Our task is to find the biaxial strain in the (001) plane at which MgZnO2 (Pm) has a density of 5.13 g/cm³, within 0.01 g/cm³. We shall do this by running PET-OMat-S calculations in UPET 0.3.1. You cannot pick any setting you like, though. A run can be carried out at -1, -0.5, 0, +0.5 and +1 % only.

The first run, at +1 %, gives 5.01 g/cm³. At the moment the value is too low. It helps to recall that stretching a crystal usually lowers its density. Following this, we choose +0.5 %, and the result is 5.05 g/cm³. Using a linear estimate based on the last two runs, the target should lie at about -0.50 %. We try -0.5 %, the nearest available setting, which gives 5.12 g/cm³. This is within the tolerance, so the search ends here.